Using PBEsol in VASP, I look for the strain along [111] under uniaxial stress at which the density of BN (zinc blende) equals 3.463 g/cm³, within 0.009 g/cm³. You can choose among -3, -1.5, 0, +1.5 and +3 %, since these are the settings at which runs can be done.

The first calculation is at −3 %. It gives 3.600 g/cm³.

With the value too high, I look at what we know: stretching a crystal usually lowers its density. This points me to −1.5 %, and that run gives 3.555 g/cm³.

I fit a straight line to the last two runs and read off about +1.6 %. The run at +1.5 %, the nearest available setting, gives 3.466 g/cm³.

The result lies within the tolerance, so I am done after three runs.